## A screen of crystals of space group Pmmm for a chosen Debye temperature

We have 12 crystals of space group Pmmm. We want one whose Debye temperature is 573.3 K, give or take 20.0 K. The Debye temperature comes from PBEsol calculations in VASP, one crystal after another.

Earlier calculations give the mean nearest-neighbour distance of each candidate:

| candidate | mean nearest-neighbour distance (Å) |
|---|---|
| Si2GeSnO8 | 1.826 |
| Co3Ni2Ru | 2.415 |
| Ta2AlCu | 2.749 |
| Si3GeO8 | 1.787 |
| YSc2AlN4 | 2.173 |
| YSc2GaN4 | 2.202 |
| CoNiMo2 | 2.587 |
| YSc2InN4 | 2.293 |
| NbCoRuMo | 2.667 |
| Fe2CoNi | 2.472 |
| YScInN3 | 2.296 |
| YScIn2N4 | 2.299 |

For crystals of space group Pmmm, a larger mean nearest-neighbour distance mostly means a lower Debye temperature. We use this to choose the next candidate. The first candidate is Fe2CoNi. Its Debye temperature comes out at 442.9 K. Since the result is too low, we choose a crystal with a smaller mean nearest-neighbour distance. This is YSc2InN4, at 2.293 Å. Its result is 640.7 K. From a straight line through the two most recent points, a mean nearest-neighbour distance of about 2.354 Å is expected to meet the target. Among those left, YScIn2N4 (2.299 Å) is nearest, and its result is 574.9 K. This is the crystal we wanted. It took three runs.